For 14 films with (11-20) faces, a surface energy of 0.74 J/m² is sought, within 0.05 J/m². One candidate at a time is calculated, using SevenNet-l3i5 in SevenNet. The mean nearest-neighbour distance of each candidate is known from earlier calculations. The values are listed below.

| candidate | crystal structure | film | mean nearest-neighbour distance (Å) |
|---|---|---|---|
| AlCuO2(11-20) | P6_3/mmc | 4.3 Å | 1.819 |
| InAlN2(11-20) | P3m1 | 5.0 Å | 1.919 |
| ScInCdO4(11-20) | R3m | 5.2 Å | 2.068 |
| ZnHgSe2(11-20) | P3m1 | 8.3 Å | 2.501 |
| AlInSbP(11-20) | R3m | 8.4 Å | 2.518 |
| MnZnTeO(11-20) | P3m1 | 5.9 Å | 2.125 |
| Mg3SeO2(11-20) | P-3m1 | 5.0 Å | 2.188 |
| SrZnAlSi2(11-20) | P3m1 | 6.2 Å | 2.562 |
| AlIn2As3(11-20) | P3m1 | 4.3 Å | 2.559 |
| CdSe(11-20) | wurtzite | 4.3 Å | 2.599 |
| CuAuSn2(11-20) | P-3m1 | 6.3 Å | 2.685 |
| Nb3VN4(11-20) | P-6m2 | 5.8 Å | 2.045 |
| Al2AsP(11-20) | R3m | 5.9 Å | 2.377 |
| AlGaSbP(11-20) | R3m | 6.2 Å | 2.438 |

For films with (11-20) faces, earlier results indicate that a larger mean nearest-neighbour distance mostly goes with a lower surface energy. The candidates are chosen with this in mind.

A first calculation is made for AlInSbP(11-20). It gives 0.31 J/m².

The value is too low. The next candidate, Mg3SeO2(11-20), has a smaller mean nearest-neighbour distance (2.188 Å). For it, 0.71 J/m² is obtained.

The crystal sought has therefore been found.